**Exercise: searching crystals that contain phosphorus for a wanted density**

The task is to find, among 14 crystals that contain phosphorus, a crystal whose density is 7.18 g/cm³. A deviation of 0.10 g/cm³ is allowed. The calculations use r2SCAN in the unnamed plane-wave code, one crystal after another.

Each candidate comes with a known mean atomic mass, shown in the table.

```
candidate   structure  mean atomic mass (u)
Ga2In2Sb3P       Cmm2                  95.7
NaMgP          P4/nmm                  26.1
NbPO5          P4/nmm                  29.1
Ga3SbAsP           Cm                  72.8
Ga2PN            P3m1                  46.1
In4SbAsP2        Amm2                  89.7
Zn3Sb2P4        P-43m                  62.6
VWPC              R3m                  69.4
AlIn3P2N2          Cm                  57.7
AlGaPN            R3m                  35.4
MoP         NiAs type                  63.5
Ni3P           P6_322                  51.8
AlIn4As3P2      I-4m2                  77.3
CdGeAsP           R3m                  72.7
```

What do earlier results tell us? For crystals that contain phosphorus, the density is mostly higher when the mean atomic mass is higher. We pick candidates with this in mind. The first candidate is NbPO5. Its density comes out as 3.98 g/cm³. The result lies below the target. So we turn to VWPC, which has a higher mean atomic mass of 69.4 u. Its value is 9.55 g/cm³. A linear estimate from the last two results gives a mean atomic mass of about 52.3 u. Among the crystals left, Ni3P is nearest, at 51.8 u. There we get 7.13 g/cm³. This crystal meets the target of 7.18 g/cm³. We stop after three runs.